The search is for a crystal among 14 crystals that contain germanium whose effective electron mass is 0.601 mₑ within 0.030 mₑ. Calculations with PBE in SIESTA 5.4.2 are done for one candidate at a time.

For each candidate, minimum direct gap is already known from earlier calculations and is listed here:

```
candidate          minimum direct gap (eV)
SiGe5N8 (I-4)                         2.06
SiGeSn2O8 (Cmmm)                      0.55
SiGe3O8 (P3m1)                        2.58
LiGeBO4 (I-4)                         4.61
GeSnN2 (R3m)                          1.37
Ti3GeO8 (Cmmm)                        1.38
ZrHfGe2O8 (I-4)                       3.87
MgCdGe2O4 (Pm)                        1.55
LiAgGeO3 (Pmm2)                       0.96
Si2GeSn3S12 (P1)                      1.49
ZrSi2GeO8 (I-4m2)                     0.94
In2Ge2O7 (Fd-3m)                      0.85
Ba2GeTe3 (P-3m1)                      0.63
Sr2GeTe3 (P-3m1)                      1.03
```

Previous results on crystals that contain germanium were used as a guide. For these, a larger minimum direct gap has mostly been accompanied by a larger effective electron mass.

LiAgGeO3 was calculated first and gives 0.410 mₑ. The value is too low. A candidate with a larger minimum direct gap, MgCdGe2O4 at 1.55 eV, was calculated next and yields 0.606 mₑ. The search therefore stops here, since this is the crystal that was sought.